This section determines the thickness of a film with (110) faces that brings the band gap of CdO (zinc blende) to 1.0 eV, to within 0.1 eV, using PBE as implemented in GPAW. The atomic positions and cell shapes were optimized in advance with another method, LDA. Calculations are available only at the settings 3.5, 7.1, 10.6 and 14.2 Å.

A first calculation at 10.6 Å gives a value of 0.4 eV. The value is below the target, and one result alone does not indicate the direction to go. A second run at 7.1 Å gives 0.6 eV. A further step in the same direction is needed, as the target was not yet reached. At 3.5 Å, the result is 1.0 eV. The result falls within the tolerance, which ends the search after three runs.